# Finding the pressure that gives Rb2SrSnIBr5 (Pmmm) a chosen volume per atom

This search uses PBEsol in VASP to find the pressure at which Rb2SrSnIBr5 (Pmmm) reaches a volume per atom of 39.483 Å³ within 0.200 Å³. Keep in mind that the search is limited to the settings 0, 0.5, 1 and 2 GPa, because runs can only be carried out at these.

A first run at 0 GPa returns 41.273 Å³. The result so far is too high. Since pressure lowers the volume per atom, the next setting should lie on the side that corrects this, so we ran 0.5 GPa, which gave 40.265 Å³.

Assuming the result changes linearly through the last two runs, the target lies at about 0.89 GPa. Using the nearest possible setting, 1 GPa, we obtain 39.380 Å³. This result meets the target within the tolerance, so we stopped the search at this point.